For Si9SnC2 (P3), the biaxial strain in the (0001) plane was sought at which the mean nearest-neighbour distance equalled 2.018 Å to within 0.002 Å. All runs used PET-OMAD-S in UPET. Only the settings -2, -1, 0, +1 and +2 % were available for runs.

Run one was done at +2 % and gave 2.023 Å. The last result was too high. The next setting, +1 %, was chosen on the side indicated by the fact that stretching a crystal usually moves its atoms apart. It gave 2.014 Å. The search was closed with no setting inside the tolerance. Results for +1 % and +2 %, which were neighbours in the available set, lay on either side of 2.018 Å. +1 % gave the closer value, 2.014 Å. A straight-line fit between them reached the target at approximately +1.4 %.